HfSnSe3S (P3m1): mean nearest-neighbour distance against biaxial strain in the (0001) plane

Which biaxial strain in the (0001) plane brings the mean nearest-neighbour distance of HfSnSe3S (P3m1) to 2.6379 Å? We accept results within 0.0030 Å. Each run is done with GPAW at the PBE+D3(BJ) level. Runs are only possible at -3, -1.5, 0, +1.5 and +3 %.

The first run, at 0 %, gives 2.6508 Å. The last result is too high. The relevant physics is that stretching a crystal usually moves its atoms apart. −1.5 % lies on the side this suggests. Its result is 2.6374 Å. The result falls within the tolerance. The search is done, with two runs in total. Interpolated between the runs, the setting for exactly 2.6379 Å is about −1.44 %.